# Screening of crystals that contain nitrogen for a target band gap

The target is a band gap of 3.8 eV, with a tolerance of 0.1 eV, and the candidates are 11 crystals that contain nitrogen. Their band gap is calculated individually with HSEsol in VASP. The geometries on which these values rest were obtained by relaxation with PBE+D3(BJ). The mean atomic mass of each candidate is already known and is listed in the following table.

| candidate | structure | mean atomic mass (u) |
|---|---|---|
| AgH2N | P4_2/ncm | 30.97 |
| ZrTiN2Cl2 | P2/m | 39.67 |
| AlB5N6 | P-6m2 | 13.76 |
| KH2N | P4_2/ncm | 13.78 |
| NaH2N | P4_2/ncm | 9.75 |
| ZrPbN2 | P3m1 | 81.61 |
| AlB5PN5 | P3m1 | 15.17 |
| AlBN2 | P3m1 | 16.45 |
| LiH2N | P4_2/ncm | 5.74 |
| B2PN | Amm2 | 16.65 |
| B4AsN3 | P-6m2 | 20.02 |

The selection relies on a trend found earlier for crystals that contain nitrogen: a higher mean atomic mass mostly accompanies a smaller band gap.

AlBN2 is calculated first and gives 2.9 eV. The result falls short of the target. The next candidate is therefore LiH2N, whose mean atomic mass is lower at 5.74 u. Its result is 4.9 eV. A straight line through the two latest results reaches the target at a mean atomic mass near 11.63 u. With 9.75 u, NaH2N is the nearest remaining candidate and gives 3.9 eV. Since this crystal matches the target of 3.8 eV, the search concludes with it.